Which of 11 crystals with the fluorite structure that contain hydrogen has a density of 3.83 g/cm³, within 0.10 g/cm³? We calculated the density with MACE-MPA-0 in MACE, one candidate at a time. Below, the candidates are listed with their known mean atomic mass.

```
candidate  mean atomic mass (u)
YH2                        30.3
SrH2                       29.9
ScH2                       15.7
LaH2                       47.0
CrH2                       18.0
VH2                        17.7
NbH2                       31.6
SmH2                       50.8
ZrH2                       31.1
HfH2                       60.2
TiH2                       16.6
```

Earlier results for crystals with the fluorite structure that contain hydrogen show that those with a higher mean atomic mass mostly have a higher density. We used this to guide the choice.

For NbH2, the first candidate, the density is 6.68 g/cm³.

To lower the result, we chose ScH2, whose mean atomic mass is lower (15.7 u). This gives 2.88 g/cm³.

A straight line through the last two results points to a mean atomic mass near 19.7 u. The nearest candidate left is CrH2 (18.0 u), and it gives 5.18 g/cm³.

The value is too high. The next candidate, TiH2, has a lower mean atomic mass of 16.6 u and gives 3.89 g/cm³.

This is the crystal that was sought.